I search for the share of Si replaced by Sn that brings the volume per atom of Si5GeC4 (I-4) to 14.00 Å³ ± 0.30 Å³, calculating with PET-OMat-S+D3(BJ) in UPET. I can run calculations only at the following settings: 0, 40, 60, 80 and 100 %.

My first run is at 60 %. It gives 15.16 Å³. Too high so far. I probe 0 % to see which way the value moves, and obtain 11.93 Å³. Drawing a straight line through the last two results puts the target near 38 %. At 40 %, the nearest setting, I obtain 13.98 Å³. This meets the target within the tolerance, which ends the search after three runs.